My aim was to find a crystal among 9 crystals of space group Pnma that contain oxygen with a band gap of 3.317 eV, allowing a deviation of 0.100 eV. Each candidate was calculated separately with PBEsol in SIESTA. For each candidate, the volume per atom is known from earlier calculations, as shown in the following table.

| candidate | volume per atom (Å³) |
|---|---|
| ZnIn2O4 | 12.9 |
| ZrO2 | 21.1 |
| BaO2 | 16.3 |
| CsSO2F | 20.9 |
| ZnGeO3 | 9.5 |
| Ba2WO5 | 15.1 |
| Sr2WO5 | 13.5 |
| WPb2O5 | 14.2 |
| VOF | 9.7 |

Among crystals of space group Pnma that contain oxygen, a larger volume per atom mostly goes with a larger band gap, according to earlier results. This helped me decide which candidate to try.

1. For ZnGeO3, the first candidate, I got a band gap of 1.735 eV.
2. Since the result was below the target, I moved to a larger volume per atom and tried WPb2O5 (14.2 Å³), which gave 1.902 eV.
3. The value was too low. I therefore picked BaO2, with a larger volume per atom of 16.3 Å³, and got 3.554 eV.
4. The straight line through the two most recent results meets the target at a volume per atom of about 16.0 Å³. The nearest candidate still left was Ba2WO5 (15.1 Å³), which gave 2.746 eV.

In the end, the search gave no crystal in the range I needed. My results and the search rule placed the wanted volume per atom between 15.1 Å³ and 16.3 Å³, and none of the candidates still open to me has a value there. The nearest result I obtained belongs to BaO2, with 3.554 eV.